Screening crystals of space group Cm that contain sulfur by shear modulus

Among 11 crystals of space group Cm that contain sulfur, we want the one that reaches a shear modulus of 31.08 GPa, within 2.00 GPa. We compute the shear modulus with MACE-MPA-0 in MACE, one crystal after another. Earlier calculations tell us the mean nearest-neighbour distance of all the candidates. Let us write them down.

| candidate | mean nearest-neighbour distance (Å) |
|---|---|
| K2Pt4Se3S3 | 2.553 |
| Cu4SeSO10 | 1.710 |
| Ta3Se3S | 2.596 |
| AlGa2InS6 | 2.376 |
| Hf2Si2SO7 | 1.752 |
| Al3InS6 | 2.312 |
| CdCu2SnSe3S | 2.419 |
| Mg5HgTe2Se3S | 2.621 |
| Zn4Cd2Te2SeS3 | 2.484 |
| BiSbTe2S | 2.936 |
| Zn3CdHg2Se3S3 | 2.489 |

Earlier results for crystals of space group Cm that contain sulfur show that those with a larger mean nearest-neighbour distance mostly have a lower shear modulus. We use that to pick which candidate to try.

First up is Zn4Cd2Te2SeS3. It comes out at 18.41 GPa. Too low. We move to a smaller mean nearest-neighbour distance and take Al3InS6, whose mean nearest-neighbour distance is 2.312 Å. It gives 29.99 GPa. So this is the crystal we are looking for, and we stop after two runs.